At which biaxial strain in the (001) plane does the density of TaNb3As2P2 (Cm) reach 8.59 g/cm³, within 0.01 g/cm³? I answer this with PBEsol calculations in GPAW. Calculations can be run at -1, -0.5, 0, +0.5 and +1 %, but not at values in between or beyond these.

My first run is at 0 % and gives 8.54 g/cm³. So far the result has been too low. Stretching a crystal usually lowers its density, which is why I chose -0.5 % for the next run. The result was 8.59 g/cm³. The search is complete after two runs, as the result falls within the tolerance.